Search among crystals of space group R-3m for a chosen maximum zone-centre phonon frequency without LO shift

The aim is to find, among 11 crystals of space group R-3m, a crystal whose maximum zone-centre phonon frequency without LO shift is 266.65 cm⁻¹ to within 20.00 cm⁻¹. The maximum zone-centre phonon frequency without LO shift was computed with LDA in Quantum ESPRESSO 7.5, one candidate at a time.

Earlier calculations give the bulk modulus of every candidate. These values are collected in the table below.

| candidate | bulk modulus (GPa) |
|---|---|
| AgBiF4 | 82.93 |
| Ca2PBr | 42.89 |
| V2CO | 291.43 |
| CaCN2 | 83.98 |
| LiBiF4 | 57.12 |
| Al2AsP | 101.13 |
| LiSbTe2 | 38.63 |
| Ba2AsCl | 32.84 |
| Al2PN | 157.10 |
| Ca2PCl | 43.97 |
| MgHgO2 | 116.43 |

The choice is guided by earlier results for crystals of space group R-3m: those with a higher bulk modulus mostly also have a higher maximum zone-centre phonon frequency without LO shift.

We started with Al2AsP, which gives 327.28 cm⁻¹. This is above the target, so we turned to CaCN2, whose bulk modulus of 83.98 GPa is lower. Its result is 2114.88 cm⁻¹. For CaCN2, the value moved away from the target instead of toward it. Clearly the bulk modulus is not the only factor, but the search goes on. Since the result is too high, we moved to a lower bulk modulus and calculated Ba2AsCl (32.84 GPa), obtaining 152.69 cm⁻¹. A straight line through the last two results puts the target at a bulk modulus of about 35.81 GPa. Of the candidates left, LiSbTe2 comes nearest (38.63 GPa), and it gives 223.49 cm⁻¹. Too low a value calls for a higher bulk modulus. The next candidate is Ca2PCl, at 43.97 GPa, and it gives 284.20 cm⁻¹. The calculation for Ca2PCl gives 284.20 cm⁻¹, which is close enough to 266.65 cm⁻¹. This took five runs in all.